Using GPAW with PBEsol, we search for the share of S replaced by Br at which ZnS (zinc blende) has a distance to the site's neighbours of 2.6082 Å, to within 0.0080 Å. Runs can be done at 0, 3.7, 6.25 and 12.5 %, but not at any setting in between or beyond.

At 0 %, the first result is 2.3187 Å. The first run used the setting at one end of the range, and its value came out too low. That leaves only settings on one side, so the next run uses 6.25 %. It gives 2.6301 Å. The runs at 0 % and 6.25 % fall on either side of the target. A run at 3.7 %, in between, gives 2.6106 Å. That meets the target of 2.6082 Å. The search is complete after three runs.

The following table gathers the runs above, listed in the sequence in which they were performed.

```
share replaced (%)	mean distance to neighbours (Å)
0	2.3187
6.25	2.6301
3.7	2.6106
```